Determination of the biaxial strain in the (0001) plane at which Si3As3N (P6_3/m) attains a specified mean nearest-neighbour distance

At what biaxial strain in the (0001) plane does the mean nearest-neighbour distance of Si3As3N (P6_3/m) reach 2.0175 Å, within 0.0010 Å? Calculations with r2SCAN in VASP 6.6.1 are used to answer this. The available runs are limited to the settings -1.5, 0, +1.5 and +3 %.

The initial run is made at 0 % and gives 2.0106 Å. The value so far is too low. Since stretching a crystal usually moves its atoms apart, the next setting is +1.5 %, which gives 2.0178 Å.

This falls within the tolerance of the target, so the search ends. Exactly 2.0175 Å would correspond, on interpolation between the runs, to about +1.44 %.